We look for the pressure that brings the band gap of BaCaCl2F2 (R-3m) to 7.426 eV, with a tolerance of 0.010 eV. The calculations use GLLB-SC as implemented in GPAW 26.7.0. The structures used here come from a prior relaxation with PBE. The choice is restricted to the settings 0, 1, 2 and 4 GPa, since runs are possible at these values only.

The first run, at 4 GPa, gives 7.292 eV. Next came 2 GPa, which gave 7.432 eV. It was chosen because the first run, made at the outermost setting, had produced a value that was too low, leaving only the settings on one side. The result falls within the tolerance, which completes the search in two runs.